At which pressure does the volume per atom of NaLaSn2O6 (Fm-3m) reach 12.467 Å³, within 0.030 Å³? This section answers the question with r2SCAN calculations in VASP 6.6.1. You may choose only among 0, 2.5, 5, 7.5 and 10 GPa, since no other settings can be run.

The search begins with a run at 0 GPa, which gives 13.107 Å³. At this point the value is too high. It is known that pressure lowers the volume per atom, so the search moves to 5 GPa. The result there is 12.761 Å³.

A straight line through the last two runs reaches the target at about 9.2 GPa. The nearest available setting is 10 GPa, which gives 12.462 Å³. This is within the tolerance, so the search ends after three runs.

The following table shows each of the runs described above, in chronological order.

| pressure (GPa) | volume per atom (Å³) |
|---|---|
| 0 | 13.107 |
| 5 | 12.761 |
| 10 | 12.462 |